Finding the pressure that gives Ti2Fe4SnC (P4/mmm) the wanted mean nearest-neighbour distance

This entry searches for the pressure at which the mean nearest-neighbour distance of Ti2Fe4SnC (P4/mmm) is 2.4304 Å, allowing 0.0020 Å. PET-OMat-S calculations in UPET supply the values. The setup allows runs at 0, 4, 8 and 12 GPa, with no settings in between or beyond these.

The run at 12 GPa comes out at 2.4030 Å.
The value so far is too low. Since pressure usually brings the atoms closer together, the next run moves to 8 GPa, which gives 2.4163 Å.
Linearly, the last two runs point to about 3.8 GPa. The run at 4 GPa, as close as the settings allow, gives 2.4307 Å.
With 2.4307 Å at 4 GPa, the target of 2.4304 Å is met. The search used three runs.

Below is the full list of these runs, in the order in which they were run.

```
pressure (GPa)  mean nearest-neighbour distance (Å)
12                                           2.4030
8                                            2.4163
4                                            2.4307
```